Crystals of space group R3m: a search on shear modulus

We look for a crystal among 13 crystals of space group R3m with a shear modulus of 38.88 GPa. A deviation of up to 2.00 GPa is accepted. Each candidate is calculated separately with VASP at the PBE level. We already have volumes per atom for all candidates from earlier calculations. They are listed below.

| candidate | volume per atom (Å³) |
|---|---|
| LiYTe2 | 37.530 |
| Al4SbAs2P | 24.409 |
| MgHgS2 | 24.933 |
| AlGa4As5 | 23.729 |
| Al2Ga2SbAs3 | 25.265 |
| TaNbMo3 | 16.663 |
| ZnAlInS4 | 20.939 |
| Zr2Co2BiSb | 19.480 |
| MgHgTeSe | 31.895 |
| ZrHfPb2O6 | 14.830 |
| In5SbAsP3 | 28.969 |
| Mg2Zn2HgTe5 | 32.921 |
| Al5AsP4 | 21.371 |

We pick candidates using earlier results for crystals of space group R3m. In that group, a larger volume per atom mostly means a lower shear modulus.

For MgHgS2, the first candidate, we get 17.32 GPa. Since the value is too low, we look for a smaller volume per atom. Zr2Co2BiSb has 19.480 Å³. It gives 70.14 GPa. From a linear estimate, the target sits at a volume per atom of about 22.707 Å³. AlGa4As5 (23.729 Å³) is the closest candidate left. We get 40.50 GPa. This crystal matches the target within the tolerance. The search is done.